The task is to find, among 12 crystals of three elements, one with an effective hole mass of 0.732 mₑ to within 0.060 mₑ. Candidates are calculated one by one with PBEsol in the unnamed code. For each candidate, the band gap has already been calculated. The values are as follows.

```
candidate	structure	band gap (eV)
AlAuS2	I-42d	0.72
NbBiO4	P-4m2	0.56
NbBiO4	Cmmm	1.36
B6SbP5	P31m	0.90
Hf2GeN4	I-42d	1.53
ScNbO4	I4_1/a	3.36
Si8GeSn	P1	0.44
MgSiSb2	I-42d	0.87
Li4AsH	I4_1/a	0.89
Ga3InN4	P3m1	0.68
CsP4F13	I-4	4.55
Mg3CdO4	Pm	1.73
```

For crystals of three elements, earlier calculations indicate that the effective hole mass is mostly larger where the band gap is larger. The selection of candidates follows this trend.

Starting with CsP4F13, one obtains 3.785 mₑ. The value lies above the target, so AlAuS2, whose band gap of 0.72 eV is smaller, is calculated next, giving 0.434 mₑ. Linear estimation from the last two results points to a band gap near 1.06 eV. B6SbP5, whose band gap is 0.90 eV, is the closest left, and it gives 0.392 mₑ. Contrary to the rule of thumb, B6SbP5 lies further from the target, which shows that the band gap is not all that counts. With the result below the target, NbBiO4 (Cmmm) follows, having a band gap of 1.36 eV, which is larger. Its result is 0.361 mₑ. Against expectation, the result for NbBiO4 (Cmmm) is further off, and the band gap alone cannot be relied upon. With the result below the target, Mg3CdO4 follows, having a band gap of 1.73 eV, which is larger. Its result is 1.161 mₑ. From the last two results, a linear estimate suggests a band gap of about 1.53 eV. The remaining candidate nearest to this is Hf2GeN4 (1.53 eV), giving 0.713 mₑ. As the value meets the target of 0.732 mₑ within the tolerance, the search ends with this crystal.